Setting the maximum zone-centre vibration frequency of KH (rock salt) by varying the share of K replaced by Cs

Using UPET with PET-OMAD-S, runs at several settings were made to find the share of K replaced by Cs at which the maximum zone-centre vibration frequency of KH (rock salt) is 513.56 cm⁻¹, within 10.00 cm⁻¹. Only the settings 0, 25, 75 and 100 % were available for the runs.

I started with a run at 25 %, which gives 713.54 cm⁻¹. As the value so far is too high and one run gives no direction, a second calculation at 0 % was carried out, with the result 756.27 cm⁻¹. The previous step went the wrong way, and so the next run at 100 %, on the other side, gives 518.31 cm⁻¹. This value is sufficiently close to the target, and so no further runs were needed.